This search covers 14 crystals of space group P3m1. The target minimum optical phonon frequency is 69 cm⁻¹, within 2 cm⁻¹. Candidates are calculated one after the other with PBEsol in the unnamed code. The candidates and their mean nearest-neighbour distance, as known from earlier calculations, are as follows.

\begin{tabular}{lr}
\hline
candidate & mean nearest-neighbour distance (Å) \\
\hline
GaInSb2 & 2.6973 \\
Cd5HgSe6 & 2.6357 \\
AlInSbN & 2.1547 \\
Ta3WC2 & 2.1543 \\
Cd3Hg3Te4Se2 & 2.7374 \\
Zn2CdTe3 & 2.6581 \\
InBSbN & 1.8915 \\
ZnCd3Te2Se2 & 2.6369 \\
Cu2ICl & 2.3654 \\
Zn3Se2S & 2.3832 \\
TiTa3Al2C2 & 2.3162 \\
VGaC2 & 1.9414 \\
InAu2Sn & 2.7565 \\
HfWC & 2.1714 \\
\hline
\end{tabular}

For crystals of space group P3m1, earlier results link mean nearest-neighbour distance and minimum optical phonon frequency. A larger mean nearest-neighbour distance mostly comes with a lower minimum optical phonon frequency. The choice below follows this.

First candidate: Zn2CdTe3. Its minimum optical phonon frequency comes out at 22 cm⁻¹. Below the target. Next candidate: HfWC, with a smaller mean nearest-neighbour distance of 2.1714 Å. Result: 118 cm⁻¹. A straight line through the last two results puts the target at a mean nearest-neighbour distance of about 2.4198 Å. Closest among those left is Zn3Se2S (2.3832 Å), which gives 34 cm⁻¹. A linear estimate places the target near a mean nearest-neighbour distance of 2.2950 Å. The next candidate is TiTa3Al2C2 (2.3162 Å), the closest of those remaining, with a result of 68 cm⁻¹. The result is within the tolerance. This crystal is the answer. The search took four runs.